What we set out to find was the biaxial strain in the (0001) plane that brought the density of Nb5P6 (P6_3/mcm) to 5.921 g/cm³ within 0.008 g/cm³, using PET-MAD-S 1.6 calculations in UPET. Only the settings -1.5, -0.75, 0, +0.75 and +1.5 % are admissible for the calculations.

We started at -1.5 % and got 5.945 g/cm³. At this point the value was too high. We knew that stretching a crystal usually lowers its density, so we moved to 0 %, which gave 5.864 g/cm³. A straight line through the last two runs reached the target at about -1.06 %. The nearest setting available was -0.75 %, and it gave 5.904 g/cm³. We had bracketed 5.921 g/cm³ between the neighbouring settings -1.5 % and -0.75 %, but both results missed it by more than the tolerance. -0.75 % was the closer, with 5.904 g/cm³. If we drew a straight line between the two, it met the target at around -1.06 %.